Among 15 crystals that contain magnesium, one with a minimum direct gap of 0.95 eV is sought. The tolerance is 0.10 eV. Candidates are calculated one after the other with r2SCAN+SOC in VASP. The structures used here come from an earlier relaxation with r2SCAN. The mean atomic mass of every candidate is already known. It is listed below.

```
candidate	structure	mean atomic mass (u)
MgO	P4_2/mnm	20.15
MgS	P4_2/mnm	28.18
MgSe	NiAs type	51.64
MgZrN2	P3m1	35.89
MgS	NiAs type	28.18
MgO	CsCl type	20.15
MgWN2	P6_3/mmc	59.04
MgTe	P4_2/mnm	75.95
MgTiN2	P3m1	25.05
MgHfN2	P3m1	57.70
MgMoN2	P6_3/mmc	37.07
MgSe	P4_2/mnm	51.64
MgO	NiAs type	20.15
MgTe	NiAs type	75.95
Mg3Hg2Se5	I-4m2	86.90
```

Among crystals that contain magnesium, a higher mean atomic mass mostly goes with a smaller minimum direct gap. Earlier results show this. The choice of candidate follows from it.

First candidate: MgO (NiAs type). The calculation gives 5.37 eV. Too high. The next pick is Mg3Hg2Se5, whose mean atomic mass is higher, at 86.90 u. The result is 0.89 eV. This crystal is the one sought. The search ends.